# Selection among crystals that contain tantalum by minimum optical phonon frequency

The task is to find, among 12 crystals that contain tantalum, one with a minimum optical phonon frequency within 4 cm⁻¹ of 93 cm⁻¹. Each candidate requires a separate MACE-MPA-0 calculation in MACE 0.3.16.

The bulk modulus of each candidate is known from earlier calculations and is listed below.

<table>
<tr><th>candidate</th><th>bulk modulus (GPa)</th></tr>
<tr><td>Ta2NiPtSi2 (P2_1/m)</td><td>256.93</td></tr>
<tr><td>ZrTaB2 (P4/mmm)</td><td>222.57</td></tr>
<tr><td>TaRuWMo (F-43m)</td><td>293.72</td></tr>
<tr><td>TiTaNb2 (P4mm)</td><td>134.80</td></tr>
<tr><td>TaGaGeC (P3m1)</td><td>85.64</td></tr>
<tr><td>Ta4NbW3C4 (Pm)</td><td>292.92</td></tr>
<tr><td>HfTaSi2 (P4/mmm)</td><td>130.19</td></tr>
<tr><td>HfTaO4 (R-3m)</td><td>281.46</td></tr>
<tr><td>TaVBe2B2 (P-6m2)</td><td>317.88</td></tr>
<tr><td>TaP4 (C2/c)</td><td>118.08</td></tr>
<tr><td>CaMg4Ta (P-6m2)</td><td>36.94</td></tr>
<tr><td>Ta5Nb2Ru7 (P4/mmm)</td><td>206.35</td></tr>
</table>

Rule from earlier results, limited to crystals that contain tantalum: a higher bulk modulus mostly goes with a higher minimum optical phonon frequency. This rule guides the choice. The first run, on TaVBe2B2, yields 233 cm⁻¹. The value is above the target, which calls for a lower bulk modulus. TaGaGeC, at 85.64 GPa, gives 32 cm⁻¹. From a straight line through the two latest results, the bulk modulus sought is about 156.12 GPa, so TiTaNb2, whose bulk modulus of 134.80 GPa is nearest among those remaining, is calculated next. It gives 92 cm⁻¹. This is the crystal sought. The search is complete after three runs.